### Tuning the mean nearest-neighbour distance of Zn2SeS (R3m) by strain along [0001] under uniaxial stress

The strain along [0001] under uniaxial stress is sought at which the mean nearest-neighbour distance of Zn2SeS (R3m) comes to 2.3780 Å, to within 0.0010 Å. Runs use PW91 with GPAW. Calculations are available only at -1.2, 0, +1.2 and +2.4 %.

First run: +2.4 %, giving 2.4009 Å. The current result is too high, and stretching a crystal usually moves its atoms apart. The search therefore moves to 0 %. This gives 2.3849 Å. A linear estimate through the last two points gives about −1.0 %, so the next run is at −1.2 %. It yields 2.3780 Å. With this run the target of 2.3780 Å is reached within the tolerance, after three runs in all.